Search over share of P replaced by As for a target electronic permittivity of BP (wurtzite)

Which share of P replaced by As gives BP (wurtzite) an electronic permittivity of 9.040, to within 0.020? This is determined by calculations with r2SCAN in the unnamed code. No settings other than 0, 25, 50, 75 and 100 % can be run.

The search begins at 0 %, which gives 8.677. Too low at the extreme setting, so the next run moves inward. At 25 % the result is 8.817. The last two results, joined by a straight line, reach the target at about 65 %. At 75 %, the nearest available setting, the result is 9.049. This matches the target within tolerance. Three runs in total.